# Finding the biaxial strain in the (001) plane that gives ZnSe (zinc blende) a chosen in-plane stress

The in-plane stress of ZnSe (zinc blende) is to be brought to 0.63 GPa, within 0.20 GPa, by varying the biaxial strain in the (001) plane. Each run is a PBEsol calculation in Quantum ESPRESSO. Runs are possible only at the following settings: -2, -1, +1 and +2 %.

The first run, at −2 %, gives −1.71 GPa. So far the value is too low, and more stretching needs more tensile stress. Hence the next run uses +1 %. Result: 0.71 GPa. That is within the tolerance. The search stops here, after two runs. Exactly 0.63 GPa would lie at about +0.90 %, by interpolation between runs.